**Search over biaxial strain in the (001) plane for a wanted mean nearest-neighbour distance of Al7CuRu8 (I4/mmm)**

The mean nearest-neighbour distance of Al7CuRu8 (I4/mmm) is to reach 2.5738 Å within 0.0007 Å. The biaxial strain in the (001) plane needed is found by calculations with PBEsol in VASP. The available settings are limited to 0, +0.5, +1 and +1.5 %.

Run 1 at 0 %: 2.5596 Å. It is known that stretching a crystal usually moves its atoms apart. With the value too low, this favours +1 %, which gives 2.5686 Å.

By a straight line through the last two runs, the target lies at about +1.58 %. Run at +1.5 %, the nearest available: 2.5734 Å. That matches 2.5738 Å within tolerance, and the search stops here, after three runs.